**Searching crystals that contain copper for a target mean nearest-neighbour distance**

The task is to find, among 14 crystals that contain copper, one with a mean nearest-neighbour distance of 2.6756 Å ± 0.0300 Å. Candidates are calculated one by one with PBE in SIESTA.

For all candidates the mean atomic mass is known in advance.

```
candidate  structure  mean atomic mass (u)
CuAuPdSn        Pmm2                 121.4
Mg4CuS5       I4/mmm                  32.1
NaCu4S3       P4/mmm                  46.7
MgCuW2O8          P2                  48.6
Cu5Pt           P2/m                  85.5
Li2CuGe        F-43m                  37.5
CuW        CsCl type                 123.7
Cu7SiGe         P3m1                  60.6
YCoCu           Imma                  70.5
MgCuPb2O4     P4/mmm                  70.8
NiCuAuSn       F-43m                 109.5
Cu3AuSn4        P2/m                 107.8
CoNiCuPt        Pmmm                  94.1
AlCuPtRu2       I4mm                  97.5
```

For crystals that contain copper, earlier results link mean atomic mass and mean nearest-neighbour distance. A higher mean atomic mass usually comes with a larger mean nearest-neighbour distance. The next candidate is chosen on this basis.

1. First comes NaCu4S3, with a mean nearest-neighbour distance of 2.4521 Å.
2. Since this falls short of the target, the search moves to a higher mean atomic mass. MgCuPb2O4 has 70.8 u and gives 2.0800 Å.
3. This is a step away from the target, contrary to the rule of thumb. The mean atomic mass of MgCuPb2O4 did not predict it well. The search continues. Since the value is below the target, a crystal with a higher mean atomic mass comes next. CuAuPdSn, whose mean atomic mass is 121.4 u, yields 2.7993 Å.
4. A straight line through the last two results reaches the target at a mean atomic mass near 112.7 u. The closest candidate still left is NiCuAuSn (109.5 u), which gives 2.7419 Å.
5. That is too high. The next candidate has a lower mean atomic mass. It is AlCuPtRu2, at 97.5 u, and it gives 2.5789 Å.
6. The linear estimate from the last two results is a mean atomic mass of about 104.6 u. Among the remaining candidates, Cu3AuSn4 is nearest, with 107.8 u. The result is 2.6648 Å.

This crystal is the one sought. No further candidates need checking.